Which of 10 crystals that contain ruthenium has a formation energy of 0.1205 eV/atom, within 0.0300 eV/atom, is determined by calculating the formation energy of one candidate at a time with LDA in SIESTA 5.4.2.

Known values of the mean atomic mass are available for all candidates and are given in the following table.

```
candidate          mean atomic mass (u)
Rh2Ru (Immm)                     102.30
PtRu (WC type)                   148.07
Al3CoRu2 (Pmmm)                   57.00
CaRuO3 (Cmcm)                     37.83
Ni2PdRuSi4 (Pm)                   54.65
Sc3RuC4 (Immm)                    35.50
NbAlRu2 (P4/mmm)                  80.51
IrRu3Si4 (Pm)                     75.97
RhRu (WC type)                   101.99
PtRuSiGe (Pmn2_1)                 99.22
```

The selection relies on a trend seen in earlier results for crystals that contain ruthenium: a higher mean atomic mass mostly accompanies a higher formation energy. IrRu3Si4 is calculated first. Its formation energy is -0.6533 eV/atom. Since the value falls short of the target, the search moves to a higher mean atomic mass and takes Rh2Ru (102.30 u). Its result is 0.0086 eV/atom. The result is too low. The next candidate therefore has a higher mean atomic mass: PtRu, at 148.07 u, which gives 0.1211 eV/atom. This lies within the tolerance, which identifies this crystal as the one sought.